The goal is a density of 8.3 g/cm³ for PbBi2Te4 (I-4m2), give or take 0.1 g/cm³. The question is what pressure gets there. We use r2SCAN calculations in the unnamed plane-wave code to find out. Runs were possible at a fixed set of settings only. These were 0, 1.5, 3 and 6 GPa.

We start at 0 GPa. The result is 7.4 g/cm³. The search tries 1.5 GPa next and gets 7.7 g/cm³. The reason for this choice is simple. The value was too low, and pressure raises the density. We keep going the same way, to 3 GPa. That gives 7.9 g/cm³. Draw a straight line through the last two points. It reaches the target near 6.0 GPa. At 6 GPa, the nearest option, the result is 8.3 g/cm³. That is within the tolerance, and the search ends.